**Si3Ge3N8 (P-6) and biaxial strain in the (0001) plane: a step-by-step search for a wanted minimum direct gap**

Suppose we want the minimum direct gap of Si3Ge3N8 (P-6) to be 4.742 eV, within 0.010 eV. At which biaxial strain in the (0001) plane does this happen? We find out through calculations with HSE06@PBE, run in GPAW. For these calculations we started from crystal structures that had been relaxed with PBEsol. Only -3, -2, -1 and 0 % are available as settings for the runs, and any answer must be chosen from among them.

At -1 %, the starting point of the search, the result is 4.913 eV. This is too high, but from a single run we cannot yet tell which way to go, so we make a second run at 0 %. It gives 4.742 eV. The result lies within the tolerance, which means the search is finished. Reaching 4.742 eV took two runs.